Identifying a crystal with a specified effective electron mass among crystals of three elements

Among 13 crystals of three elements, we searched for one with an effective electron mass of 0.568 mₑ to within 0.020 mₑ. Each candidate was calculated in turn with LDA as implemented in GPAW.

The following table reports, for each candidate, the band gap obtained in earlier calculations.

| candidate | structure | band gap (eV) |
|---|---|---|
| Ca4SiBr4 | P-43m | 0.44 |
| Al6AsN5 | P31m | 2.94 |
| In4AsP3 | I-42m | 0.35 |
| MgGeN2 | P3m1 | 0.33 |
| LiAlTe2 | I-42d | 2.18 |
| SnPbO3 | Amm2 | 1.45 |
| Si3SnC4 | P-43m | 1.74 |
| BeMoO4 | F-43m | 4.20 |
| SnC2O6 | C222 | 1.76 |
| Sn4SeS7 | R3m | 0.71 |
| Ga2AsBr | Pmn2_1 | 0.74 |
| LiAlSe2 | R-3m | 1.42 |
| ZnHgS2 | P6_3mc | 0.39 |

In earlier results for crystals of three elements, crystals whose band gap is larger mostly have a larger effective electron mass. We rely on this trend when selecting candidates. We started with SnC2O6, which gave 0.656 mₑ. Since the value was above the target, we chose a crystal with a smaller band gap. The choice was Si3SnC4, at 1.74 eV, which gave 0.575 mₑ. It is therefore the crystal that was looked for. The search required two runs.